Here the question is at which thickness of a film with (110) faces the minimum direct gap of CdSe (zinc blende) comes to 2.407 eV (within 0.050 eV). Calculations with GLLB-SC in GPAW 26.7.0 provide the answer. We used structures that had previously been relaxed with PBEsol. Runs are available at 4.3, 6.5, 8.6 and 10.8 Å and at no other settings.

At 8.6 Å, the starting point, the result is 2.602 eV. The value lies above the target. With only one point we cannot tell the direction, so we tried 10.8 Å next and obtained 2.396 eV. This is within the tolerance of the target value, so the search ends here after two runs.